### Finding a chosen ionisation energy in one of the films with (110) faces that contain selenium

The task is to find a crystal with an ionisation energy of 7.110 eV, within 0.080 eV, among 13 films with (110) faces that contain selenium. Calculations run one by one with PBE0@PBE in GPAW 26.7.0. The input structures had been relaxed with PBEsol first.

Earlier calculations give the band gap for every candidate. These values are listed here.

| candidate | crystal structure | film | band gap (eV) |
|---|---|---|---|
| In2Se3(110) | Imm2 | 11.6 Å | 2.6 |
| Zn2TeSe(110) | – | 8 Å, Te at the surface | 3.3 |
| CdSe(110) | zinc blende | 6.5 Å | 3.0 |
| ZnSe2(110) | Pa-3 | 8.8 Å | 2.6 |
| Pb3Te2Se(110) | I4/mmm | 9.5 Å | 1.7 |
| Pb2SeS(110) | P4/mmm | 6.0 Å | 2.6 |
| Zn2SeO(110) | – | 8 Å, O at the surface | 2.2 |
| GaAgSe2(110) | I-42d | 4.2 Å | 3.9 |
| Pb3SeS2(110) | I4/mmm | 11.9 Å | 2.2 |
| Pb3TeSe2(110) | I4/mmm | 6.2 Å | 2.1 |
| MgCdSe2(110) | I-42d | 8.5 Å | 3.6 |
| Cd2As2SeO6(110) | – | 11 Å, Se at the surface | 3.6 |
| ZnSe(110) | zinc blende | 10.0 Å | 3.5 |

The search relies on earlier results for films with (110) faces that contain selenium. In these, the ionisation energy is mostly higher where the band gap is larger. Candidate 1 is In2Se3(110). The calculated ionisation energy is 6.832 eV. That is too low. Next comes a crystal with a larger band gap: CdSe(110), at 3.0 eV. It gives 6.561 eV. The rule of thumb fails for CdSe(110). Other factors besides the band gap matter. The search continues. To raise the value, we try ZnSe(110), with a band gap of 3.5 eV, which is larger. It returns 6.739 eV. The value is too low, so the search moves to a larger band gap. GaAgSe2(110) has 3.9 eV, and its result is 7.079 eV. This is the crystal the search was for. The search ends.